The volume per atom of TaInCl8 (P2) and the biaxial strain in the (010) plane needed to reach a given value

Our aim is to find the biaxial strain in the (010) plane at which TaInCl8 (P2) has a volume per atom of 28.27 Å³, within 0.03 Å³. To this end we carry out a series of PBE+D3(BJ) calculations in VASP 6.6.1. We should keep in mind that runs are possible only at -0.75, 0, +0.75 and +1.5 %.

At +0.75 %, the first calculation gives a value of 28.07 Å³.
To correct a value that is too low, we use the fact that stretching a crystal usually gives it more volume. It points to +1.5 % as the next setting, for which we find 28.28 Å³.
Since this is within the tolerance of the target, the search ends at this point.
Between the runs, interpolation puts the point of exactly 28.27 Å³ near +1.464 %.